The aim is to find the strain along [010] under uniaxial stress at which the band gap of PdPtSe3S (P2_1) reaches 0.45 eV, within 0.02 eV. This is determined by calculations with PBEsol in GPAW. The crystal structures had been relaxed beforehand with rev-vdW-DF2. Runs can be performed at -3, -1.5, 0 and +1.5 %, and at no other setting.

Run 1 is made at -1.5 % and gives 0.39 eV. Too low so far. The direction cannot be inferred from a single run, so the next run is at 0 %, with a result of 0.27 eV. The direction of the last step was wrong. Reversing it, the next run at -3 % gives 0.50 eV. The search ends without a match. The settings -3 % and -1.5 % are adjacent, and their results bracket the target of 0.45 eV, yet both fall outside the tolerance. The closest result, 0.50 eV, belongs to -3 %. A straight line between the two results meets the target at approximately -2.3 %.